To find a crystal among 14 crystals that contain gallium with a mean nearest-neighbour distance of 2.4300 Å, within 0.0200 Å, the candidates were calculated one by one with PET-OMat-S, using UPET 0.3.1.

The following table lists the known mean atomic mass of each candidate.

| candidate | structure | mean atomic mass (u) |
|---|---|---|
| EuGaNi2Si | I4mm | 73 |
| SrAl3Ga | Cmme | 48 |
| Ga2GeTe2Se2 | I-4m2 | 89 |
| Ga2InSb2P | P3m1 | 88 |
| Ga3InAs2P2 | P3m1 | 67 |
| ScAl2Ga3N6 | Cm | 33 |
| AlGaNi2Cu2Ru2 | P4mm | 68 |
| Ga7Sb4P3 | R3m | 76 |
| Ga5As4P | I-4 | 68 |
| Al5GaAs3P3 | P3m1 | 44 |
| Ga5InN6 | C2/m | 46 |
| BaLiGaP2 | I-4m2 | 55 |
| AlGa2SbAs2 | Imm2 | 73 |
| ScGaIn3N5 | R3m | 53 |

The choice was guided by earlier results for crystals that contain gallium, in which a higher mean atomic mass mostly went with a larger mean nearest-neighbour distance.

1. Starting with EuGaNi2Si, the mean nearest-neighbour distance was found to be 2.4909 Å.
2. To bring the value down, the search moved to a lower mean atomic mass: AlGaNi2Cu2Ru2, with 68 u, gave 2.5091 Å.
3. Contrary to the rule of thumb, AlGaNi2Cu2Ru2 moved the result away from the target. The mean atomic mass evidently did not decide the outcome on its own, and the search went on. To bring the value down, the search moved to a lower mean atomic mass: Ga3InAs2P2, with 67 u, gave 2.4514 Å.
4. Since the result was too high, the next candidate was chosen with a lower mean atomic mass. This was BaLiGaP2 (55 u), which gave 2.6690 Å.
5. With BaLiGaP2, the value moved further from the target, against expectation. This indicated that other factors besides the mean atomic mass played a part, and the search continued. Since the result was too high, the next candidate was chosen with a lower mean atomic mass. This was Al5GaAs3P3 (44 u), which gave 2.4137 Å.

This crystal met the target within the tolerance, which concluded the search after five runs.